Searching crystals that contain lead for a target mean nearest-neighbour distance

The task: find one of 16 crystals that contain lead whose mean nearest-neighbour distance is 2.37 Å, within 0.05 Å. We calculate candidates one by one with r2SCAN in VASP. We already know the mean atomic mass for each candidate:

```
candidate     structure  mean atomic mass (u)
Pd8SiPb3          P-6m2                 125.1
WPbO5                Pm                  67.3
WPbO4              Pnna                  75.8
Cu2GePbSe2S2         C2                  78.6
BaTiPbO4           I4mm                  65.2
MgPb2Te2Se         I4mm                 128.8
Nb3SnPb2O9        P-3m1                  63.7
Na2PbClF6         Fm-3m                  40.3
Fe3Pb              P4mm                  93.7
GePb           wurtzite                 139.9
SnPb3Se4           Cmmm                 132.0
PbSe2              Pbcn                 121.7
BaPb3              R-3m                 189.7
InRuPb             Imma                 141.0
MnCo2Pb         Heusler                  95.0
Ge3Sn5Pb4          P3m1                 136.7
```

Among crystals that contain lead, a higher mean atomic mass mostly goes with a larger mean nearest-neighbour distance, as earlier results show. This guides our next pick.

Candidate one is Nb3SnPb2O9. The calculation gives 2.19 Å. This is too low. So we pick a crystal with a higher mean atomic mass: Cu2GePbSe2S2, with 78.6 u. It gives 2.38 Å. This is the crystal we are looking for, so the search ends.